The question is at which biaxial strain in the (001) plane the mean nearest-neighbour distance of AlGaB2N4 (Cm) reaches 1.666 Å, within 0.002 Å. I answered it with PET-OMAD-S+D3(BJ) calculations in UPET 0.3.1. The settings available are -2.4, -1.2, 0, +1.2 and +2.4 %. No other values can be run.

Starting at 0 %, the run gives 1.658 Å. The value so far is too low. Since stretching a crystal usually moves its atoms apart, the next setting to try is +2.4 %, and that gives 1.672 Å.

The linear estimate through the last two runs is about +1.4 %. Running the nearest setting, +1.2 %, gives 1.665 Å. That meets the target within the tolerance, and the search ends here.